This section searches 11 crystals that contain arsenic for a minimum direct gap of 1.12 eV, within 0.10 eV. Each candidate is calculated in turn with PBEsol in GPAW 26.7.0. Previous calculations provide the formation energy of all candidates. The table below lists them.

| candidate | structure | formation energy (eV/atom) |
|---|---|---|
| AlAsO4 | I-4 | -1.9470 |
| In3AsP2 | Imm2 | -0.2135 |
| Al4As3P | P-43m | -0.4631 |
| MgZnAs2O7 | C2 | -1.5913 |
| LiAsSe2 | R3m | -0.5164 |
| B3BiAs2 | P3m1 | 0.3528 |
| BaCd2AsP | P4mm | -0.4930 |
| AlGaIn2As4 | I-4 | -0.2846 |
| GaBAs2 | R3m | 0.0586 |
| Li3As | Fm-3m | -0.6896 |
| Al2SbAs | C222 | -0.2610 |

For crystals that contain arsenic, earlier results link formation energy and minimum direct gap. A higher value of one mostly comes with a lower value of the other. The choice of candidates follows this.

The first candidate is AlAsO4. Its minimum direct gap comes out as 4.44 eV. The target is lower than this. A higher formation energy is needed. Al2SbAs, with -0.2610 eV/atom, yields 1.05 eV. The target of 1.12 eV is reached within the tolerance. This crystal is the answer, found after two runs.